At which biaxial strain in the (11-20) plane does the volume per atom of Al4GaInN6 (P3m1) reach 11.70 Å³, to within 0.03 Å³? Calculations with PBEsol in VASP are used to find out. Calculations can be run only at the following settings: 0, +0.8, +1.6 and +2.4 %.

We begin at 0 %, which gives 11.40 Å³.

So far the result is too low. Given that stretching a crystal usually gives it more volume, the setting on the side indicated is +0.8 %, and it yields 11.52 Å³.

Moving in the same direction, since the last step did not go far enough, we try +1.6 % and obtain 11.65 Å³.

The last step went the right way but not far enough, so the next run is at +2.4 %, further on. It gives 11.78 Å³.

The target of 11.70 Å³ lies between the results for +1.6 % and +2.4 %, which are neighbouring settings, yet neither result falls within the tolerance. The closer of the two is +1.6 %, with 11.65 Å³. A straight line between the two results reaches the target at about +1.91 %.